**Searching films that contain sulfur for a target surface energy**

This entry identifies which of 11 films that contain sulfur has a surface energy of 0.51 J/m², within 0.02 J/m². It calculates the surface energy for one candidate at a time with PET-MAD-S 1.6 in UPET 0.3.1. Earlier calculations provide the mean nearest-neighbour distance of every candidate. The table shows these values.

| candidate | crystal structure | film | mean nearest-neighbour distance (Å) |
|---|---|---|---|
| Sn2SeS(11-20) | R-3m | 4.2 Å | 2.656 |
| Zn3BeSeS3(11-20) | R3m | 7.5 Å | 2.212 |
| Cu2SnS3(010) | Cc | 11.4 Å | 2.293 |
| Al2CS(11-20) | R3m | 10.4 Å | 2.000 |
| Li2LuBiS4(010) | C2/m | 7.7 Å | 2.457 |
| ZnS(11-20) | R3m | 5.8 Å | 2.268 |
| ZnCd2Te2S(11-20) | P3m1 | 6.5 Å | 2.556 |
| Cd6TeS5(100) | C2 | 18.9 Å | 2.539 |
| ZnAlInS4(11-20) | R3m | 5.9 Å | 2.315 |
| In2CS(11-20) | R3m | 3.8 Å | 2.197 |
| Nb5Se2S2(001) | C2/m | 6.9 Å | 2.540 |

Among films that contain sulfur, a larger mean nearest-neighbour distance mostly goes with a lower surface energy, according to earlier results. The search uses this to choose candidates.

In2CS(11-20) comes first and gives 0.72 J/m².

That is too high, so the next candidate has a larger mean nearest-neighbour distance: ZnAlInS4(11-20), with a mean nearest-neighbour distance of 2.315 Å. It gives 0.50 J/m².

This matches the target of 0.51 J/m², and the search ends after two runs.